Search for the biaxial strain in the (0001) plane at which Fe5Co4Ni (R-3m) reaches a target volume per atom

The target is a volume per atom of 11.02 Å³ for Fe5Co4Ni (R-3m), with an accepted deviation of 0.02 Å³. The required biaxial strain in the (0001) plane is found from a series of PBEsol calculations in VASP. Runs are restricted to the settings 0, +0.75, +1.5 and +2.25 %.

The first run is made at 0 % and gives 10.95 Å³. The value obtained so far is too low. Since stretching a crystal usually gives it more volume, the next run is made with +1.5 %, which gives 11.19 Å³.

From a linear estimate based on the last two results, the target is expected near +0.44 %. The closest setting that can be used is +0.75 %, where 11.07 Å³ is obtained. The search is closed without a setting that meets the tolerance. For 0 % and +0.75 %, neighbouring settings, the results enclose the target of 11.02 Å³, but both miss it by more than allowed. +0.75 % gives the closer result, 11.07 Å³. From a linear fit through the two results, about +0.44 % is estimated for the target.